# Searching crystals of space group Cm for a target effective electron mass

Using LDA in VASP, we work through 12 crystals of space group Cm, one at a time, in search of an effective electron mass of 0.049 mₑ within 0.010 mₑ. We use crystal structures that were relaxed beforehand with PBEsol.

For each candidate, the minimum direct gap is already known from earlier calculations:

```
candidate   minimum direct gap (eV)
Al3GaO6                       4.100
MgZn3Hg2S6                    0.809
Al5BP6                        1.399
ScAl3B2N6                     1.470
Zn3HgS4                       1.042
In5BP6                        0.512
AlInO3                        2.154
Zn3HgSe4                      0.359
Mg2ZnHgTe4                    0.819
Mg2ZnPbTe4                    1.513
Si9Ge                         0.823
Zn3HgTe4                      0.512
```

The choice follows a trend from earlier results for crystals of space group Cm: where the minimum direct gap is larger, the effective electron mass is mostly larger as well. The search starts at Mg2ZnHgTe4, whose effective electron mass is 0.090 mₑ. The value exceeds the target, so we move to MgZn3Hg2S6, whose minimum direct gap of 0.809 eV is smaller. It gives 0.128 mₑ. The result for MgZn3Hg2S6 goes against the rule of thumb and away from the target, showing that the minimum direct gap does not settle the question alone. To bring the result down, we take a crystal with a smaller minimum direct gap, namely In5BP6 at 0.512 eV. Its result is 0.073 mₑ. A straight line through the last two results crosses the target at a minimum direct gap near 0.382 eV. We therefore calculate Zn3HgSe4, whose minimum direct gap of 0.359 eV is closest, and get 0.045 mₑ. This crystal is the one the search looks for, so it ends here.